At which biaxial strain in its plane does the band gap of Hf3TeS5 (single layer) reach 1.08 eV, within 0.03 eV? We answer this with PBE calculations in VASP. The calculations can be set up for the following settings and no others: 0, +1.5, +3 and +6 %.

We start at 0 % and obtain 0.93 eV.

The first result, taken at an end of the range, was too low. This leaves only one direction open. Running with +1.5 % gives 1.09 eV.

The value is close enough to the target, so the search ends after two runs.

An interpolation between the runs places exactly 1.08 eV at about +1.41 %.